Using PW91 in SIESTA, I calculate the formation energy of 13 crystals that contain aluminium one by one until one comes to -2.7012 eV/atom, within 0.1000 eV/atom. The table below lists the mean nearest-neighbour distance of each candidate, taken from earlier calculations.

```
candidate,mean nearest-neighbour distance (Å)
SrAl2 (cubic Laves),3.10
ZrAl2PbO6 (P4/mmm),2.01
TiAl4W (Amm2),2.70
Sc2Al3GaN6 (P3m1),2.12
Al4As3P (Cm),2.44
CaZrAl2O6 (P4/mmm),1.99
AlCoMo2 (F-43m),2.64
AlNiCuPt (F-43m),2.58
LaAl2 (cubic Laves),3.05
SrZrAl2O6 (P4/mmm),2.00
MgZrAl2O6 (P4/mmm),1.97
AlGaInAs3 (P3m1),2.52
AlIn4As5 (I-4),2.59
```

I choose the candidates using a trend from earlier results: among crystals that contain aluminium, the formation energy is mostly higher where the mean nearest-neighbour distance is larger.

1. I begin the search with MgZrAl2O6 and obtain -2.8963 eV/atom.
2. Too low. The next candidate should have a larger mean nearest-neighbour distance, so I pick ZrAl2PbO6 (2.01 Å), which gives -2.7087 eV/atom.

So this crystal is the one I wanted, and I stop here.